### Required pressure for a given maximum atomic spin moment of NbMnP2 (P-3m1)

I need the pressure at which NbMnP2 (P-3m1) has a maximum atomic spin moment of 2.58 μB, with a tolerance of 0.01 μB. To find it I ran rSCAN calculations in VASP 6.6.1 at several settings. Structural relaxation was done separately, with PBE, before the calculations reported here. Only the following settings can be run: 0, 1.5, 3 and 4.5 GPa.

The first run, at 0 GPa, gives 2.72 μB. The first run was at the end of the setting range, and its value was too high. With only one direction left, I moved to 1.5 GPa, which gave 2.64 μB. From the last two runs, a linear estimate points to about 2.6 GPa, so I chose 3 GPa as the nearest available setting. It gives 2.58 μB. The result is within tolerance of the target, so no further runs are needed. Total: three runs.